**Search over pressure for a set band gap of GaAs (wurtzite)**

Search for the pressure that brings the band gap of GaAs (wurtzite) to 0.228 eV, within 0.030 eV, using AM05 calculations in Elk. Geometries: taken from a prior relaxation with PBE. We are restricted to 0, 1.5, 3, 4.5 and 6 GPa. Any other setting cannot be run.

First run at 6 GPa: 0.760 eV. An end setting was used first and its value is too high. Only one side is left to search, and 3 GPa comes next, with 0.484 eV. The last two runs, joined by a straight line, meet the target at roughly 0.2 GPa. Using 0 GPa, the nearest available, gives 0.167 eV. Since 0 GPa and 3 GPa bracket the target, tried 1.5 GPa, which lies between them. It gives 0.331 eV. Search ended without a match. The target (0.228 eV) falls between the results for 0 GPa and 1.5 GPa, which are adjacent settings, yet both are outside tolerance. 0 GPa comes nearest with 0.167 eV. Linear interpolation puts the target at roughly 0.6 GPa.

Each of the runs above appears in the following table, in chronological order.

| pressure (GPa) | band gap (eV) |
|---|---|
| 6 | 0.760 |
| 3 | 0.484 |
| 0 | 0.167 |
| 1.5 | 0.331 |